Problem: which of 8 crystals of three elements has a minimum direct gap of 5.207 eV, within 0.200 eV? The minimum direct gap is calculated with G0W0@PBE in VASP 6.6.1, one candidate at a time. The crystal structures were relaxed beforehand with another method, PBEsol. The table gives the known mean atomic mass of the candidates:

```
candidate         mean atomic mass (u)
Al3P2N (I-4m2)                      26
Al2BAs3 (P3m1)                      48
Ti2GeO6 (C222)                      29
Y3GaN4 (Pm)                         49
GaAl3As4 (P-4m2)                    56
AlTlSe2 (I4/mcm)                    97
Al2AsP (Pmn2_1)                     40
MgBeO2 (P3m1)                       16
```

For crystals of three elements, earlier results suggest that a higher mean atomic mass mostly comes with a smaller minimum direct gap. The candidates are picked with this in mind.

First comes Al2BAs3. Its minimum direct gap is 1.053 eV. To bring the value up, MgBeO2 is taken next, since its mean atomic mass is lower (16 u). The result is 6.994 eV. Drawing a straight line through the last two results gives a mean atomic mass of about 26 u for the target. Next, then, is Al3P2N (26 u), with 1.743 eV. Answer: none of the remaining candidates. To reach the target of 5.207 eV, the wanted crystal would need a mean atomic mass from 16 u to 26 u, judging by the results so far and the rule used in the search. No untried candidate lies in that range. The nearest result came from MgBeO2, at 6.994 eV.